Which biaxial strain in the (001) plane gives Ba2TiSnO6 (P4/mmm) a density of 6.583 g/cm³, to within 0.020 g/cm³? We find out by calculating with r2SCAN in GPAW. Here the calculations cover -1, 0, +1 and +2 % and no other settings.

Running first at 0 %, we get 6.618 g/cm³.

Right now we are too high. Here the physics helps: stretching a crystal usually lowers its density. That points us to +1 %, which gives 6.531 g/cm³. The target of 6.583 g/cm³ falls between the results for 0 % and +1 %, two neighbouring settings, but neither result lands within the tolerance. The closer one is 0 %, at 6.618 g/cm³. If we draw a straight line between the two results, it reaches 6.583 g/cm³ at about +0.4 %.